The problem is to find the biaxial strain in the (0001) plane at which the density of Al2Ga2Sb3As (R3m) reaches 4.672 g/cm³, within 0.005 g/cm³. Calculations with MACE-MPA-0 in MACE are used to answer it. The search is restricted to the settings at which runs can be performed, namely -1.5, -1, -0.5 and 0 %.

Starting at 0 %, we obtain 4.636 g/cm³. Because stretching a crystal usually lowers its density, a result that is too low tells us on which side of the current setting to look. The next run uses -0.5 % and yields 4.669 g/cm³. This lies within the tolerance of the target, and the search ends here after two runs.